**Searching crystals of space group C2/m that contain tungsten for a wanted formation energy**

The task is to find a crystal with a formation energy of -0.230 eV/atom among 12 crystals of space group C2/m that contain tungsten. A result within 0.020 eV/atom counts. We run SevenNet-l3i5 in SevenNet, one candidate at a time.

Each candidate's volume per atom is known from earlier calculations. The table lists them.

| candidate | volume per atom (Å³) |
|---|---|
| TaW3Si6Ge2 | 14.4 |
| WMo2 | 16.1 |
| Ti5WC6 | 10.3 |
| Zr2Nb2ReW | 19.3 |
| HfWMo2N4 | 10.7 |
| NbWSi2Ge2 | 15.0 |
| Zr2V2ReW | 17.4 |
| FeNiW4B4 | 10.4 |
| Zr2Ta2ReW | 19.3 |
| Ta2WC3 | 11.0 |
| WMo3Si8 | 13.6 |
| HfGa6W | 16.2 |

We can use a trend seen in crystals of space group C2/m that contain tungsten. Those with a larger volume per atom mostly have a higher formation energy.

We begin with WMo3Si8. Its calculated formation energy is -0.478 eV/atom. With the result below the target, the search moved to Zr2V2ReW, whose volume per atom is larger at 17.4 Å³, and obtained -0.235 eV/atom. That is our crystal. In total we made two runs.